Among 10 crystals that contain magnesium, we look for one with a volume per atom within 0.8 Å³ of 28.5 Å³. Calculations with PBE in VASP 6.6.1 are run for one candidate at a time. Below, each candidate is listed with its mean atomic mass, which is known beforehand.

```
candidate	mean atomic mass (u)
Mg2H3 (Cmmm)	10.3
Mg2SO (P4/mmm)	24.2
MgCd2SeS2 (I4/mmm)	65.4
MgCd3Se4 (P6/mmm)	84.7
MgZn2O3 (P6mm)	33.8
Eu2MgSb2 (P4/mmm)	114.3
MgZn3O4 (P4/mmm)	35.6
YMg2CdSe (I4/mcm)	65.8
Mg5Te3 (P-3m1)	63.0
Mg2Be (I4_1/amd)	19.2
```

For crystals that contain magnesium, earlier results show that mean atomic mass and volume per atom mostly rise together: a higher mean atomic mass usually means a larger volume per atom. The choice follows from this.

1. First, Mg2Be is calculated. The result is 20.1 Å³.
2. Since the value is too low, we choose MgZn3O4, whose mean atomic mass is higher, at 35.6 u. Its result is 10.1 Å³.
3. The result for MgZn3O4 moved away from the target, against the rule of thumb, so the mean atomic mass is not all that counts. The search continues. To bring the value up, we pick a crystal whose mean atomic mass is higher: MgCd3Se4, at 84.7 u. The result is 29.5 Å³.
4. Since the value is too high, we choose YMg2CdSe, whose mean atomic mass is lower, at 65.8 u. Its result is 35.0 Å³.
5. Contrary to expectation, the result for YMg2CdSe lies further from the target. The mean atomic mass is only a rough guide, and we continue. To bring the value down, we pick a crystal whose mean atomic mass is lower: Mg5Te3, at 63.0 u. The result is 28.0 Å³.

No further crystals need to be checked, since this one is within the tolerance of the target.